We have been working through 12 films with (100) faces that contain oxygen to find one with an electron affinity of 5.438 eV, within 0.090 eV, by calculating the electron affinity of each candidate in turn with LDA in VASP. All calculations start from structures that had previously been relaxed with PBE.

As a starting point, the band gap of each candidate, obtained in earlier calculations, is given in the table below.

| candidate | crystal structure | film | band gap (eV) |
|---|---|---|---|
| SiO2(100) | P4_32_12 | 10.2 Å | 2.116 |
| Ga2O3(100) | C2/m | 12.1 Å | 1.895 |
| Sr2ZrTiO6(100) | I4/m | 11.4 Å | 2.832 |
| TiWO5(100) | Pmn2_1 | 9.5 Å | 1.033 |
| AlGaO3(100) | C2/m | 11.9 Å | 2.995 |
| TaSi2BiO8(100) | I-4m2 | 10.3 Å | 2.265 |
| LiLaTiO4(100) | P4/nmm | 9.4 Å | 2.160 |
| Na4ZrCO6(100) | C2 | 9.3 Å | 2.911 |
| CO2(100) | P4_12_12 | 4.1 Å | 4.656 |
| NaAuO2(100) | C2/m | 6.0 Å | 0.985 |
| ScGaO3(100) | C2/m | 12.7 Å | 3.304 |
| MgZnO2(100) | Pmn2_1 | 9.9 Å | 2.023 |

For films with (100) faces that contain oxygen, previous results indicate that the electron affinity tends to be smaller where the band gap is larger, and the choice of the next candidate followed this trend.

We began with Sr2ZrTiO6(100) and obtained an electron affinity of 3.568 eV. That was lower than wanted, so the search continued with TiWO5(100), which has a smaller band gap at 1.033 eV. Its result was 5.872 eV. That was higher than wanted, so the search continued with MgZnO2(100), which has a larger band gap at 2.023 eV. Its result was 4.095 eV. Since the value lay below the target, the next candidate was Ga2O3(100), which has a smaller band gap of 1.895 eV, and its calculation returned 5.499 eV. The search therefore stopped with this crystal as the one being looked for.